The question is which biaxial strain in the (001) plane gives V2CoSe2S2 (Cm) a mean nearest-neighbour distance of 2.296 Å, within 0.001 Å. Runs at several settings with LDA in VASP 6.6.1 answer it. For reference, the available settings are -0.5, 0, +0.5 and +1 %, and no others.

At 0 %, the first calculation yields 2.292 Å.
It is known that stretching a crystal usually moves its atoms apart. With the current value too low, the next setting to try is +1 %, which yields 2.299 Å.
From the last two runs, a linear estimate gives roughly +0.57 %. The next run is at +0.5 %, the nearest available setting, with a result of 2.296 Å.
The value is now close enough to 2.296 Å, and the search ends after three runs.